# Determination of the biaxial strain in the (001) plane at which CdS (zinc blende) attains a specified mean nearest-neighbour distance

The biaxial strain in the (001) plane at which the mean nearest-neighbour distance of CdS (zinc blende) reaches 2.560 Å, within 0.001 Å, is sought. It is determined by calculations with PET-OMat-S in UPET. Runs are limited to the following settings: -3, -2, -1 and 0 %.

The search is begun at 0 %, where 2.570 Å is found. Because stretching a crystal usually moves its atoms apart, a value that is too high indicates on which side the search should continue. Accordingly, −1 % is tried next, and 2.565 Å is obtained. A linear estimate from the last two results places the target near −2.0 %. The closest setting available is −2 %, which yields 2.560 Å. With this result inside the tolerance, the search is complete after three runs.